### The biaxial strain in the (001) plane at which PbS (rock salt) reaches the minimum direct gap I was after

At which biaxial strain in the (001) plane does the minimum direct gap of PbS (rock salt) come to 0.85 eV, within 0.01 eV? I tried to answer this with G0W0@PBE calculations in VASP 6.6.1. Before these calculations, I had relaxed the crystal structures with PBE. The settings available to me were limited to -1.5, -0.75, 0, +0.75 and +1.5 %.

The first calculation, at 0 %, comes out at 0.81 eV. The value is below the target. With only one point I cannot yet tell the direction, so my second run is at +1.5 %, giving 0.89 eV. A straight line through the last two runs reaches the target at about +0.75 %. The nearest setting available is +0.75 %, and it gives 0.85 eV. This is within the tolerance, so the search is over.